## Search for a given longitudinal speed of sound among crystals that contain oxygen

The search looked for a longitudinal speed of sound of 8.1 km/s, within 0.1 km/s, among 12 crystals that contain oxygen. Each candidate was calculated in turn in MACE at the MACE-MPA-0 level.

For all candidates, the mean atomic mass was known beforehand:

| candidate | structure | mean atomic mass (u) |
|---|---|---|
| HgO | wurtzite | 108.29 |
| SnO2 | Fd-3m | 50.24 |
| Ba4Hf3NbO12 | Im-3m | 68.48 |
| VCdO3 | Cmcm | 42.27 |
| Mg2Ga3InO8 | R-3m | 35.76 |
| CuBiO2 | Pnma | 76.13 |
| Zn3CdO4 | Cm | 46.57 |
| InCuSO | Pmm2 | 56.61 |
| Ti5V3O16 | P1 | 27.01 |
| CaSeO4 | P6_222 | 30.51 |
| ZrHfGe2O8 | Pm | 45.25 |
| YInSeO | R3m | 74.67 |

Earlier results for crystals that contain oxygen showed that those with a higher mean atomic mass mostly had a lower longitudinal speed of sound, and this guided the choice of candidates. The first candidate was Mg2Ga3InO8, whose longitudinal speed of sound came out as 6.9 km/s. A candidate with a lower mean atomic mass was needed because the result was too low. Ti5V3O16, with 27.01 u, gave 8.1 km/s. As this crystal met the target of 8.1 km/s, it was taken as the result of the search.